This search covers 8 films that contain oxygen. The goal is an electron affinity of 1.9 eV within 0.2 eV, and candidates are calculated one after another using HSEsol in the unnamed plane-wave code. The structures used here were first relaxed with PBEsol. The tabulated values were then calculated on those fixed structures. For each candidate we already have the band gap from previous calculations, as listed here:

\begin{tabular}{lrrr}
\hline
candidate & crystal structure & film & band gap (eV) \\
\hline
MgZn3O4(100) & – & 11 Å, Mg at the surface & 2.97 \\
BaScIO2(100) & Cmcm & 12.1 Å & 2.87 \\
Zn3CdO4(100) & – & 11 Å, Cd at the surface & 2.12 \\
HfTiO4(001) & P-42\_1m & 18.5 Å & 4.03 \\
BaSrZn2S2O2(010) & Amm2 & 9.6 Å & 3.13 \\
Ba6Sn3Pb3S4O14(100) & – & 9 Å, S at the surface & 1.00 \\
WTeO6(10-10) & R-3 & 7.3 Å & 2.44 \\
Mg3ZnO4(11-20) & R-3m & 4.5 Å & 2.10 \\
\hline
\end{tabular}

In earlier results for films that contain oxygen, candidates with a larger band gap mostly showed a smaller electron affinity. That trend guides the selection here.

First up is Zn3CdO4(100), with a calculated electron affinity of 4.4 eV. Since the value is too high, the next choice is BaSrZn2S2O2(010), whose band gap of 3.13 eV is larger. It yields 2.2 eV. That is above the target, so the next candidate should have a larger band gap: HfTiO4(001), whose band gap is 4.03 eV. It gives 2.0 eV. That meets the requirement, and this crystal is the one the search was after. The search took three runs.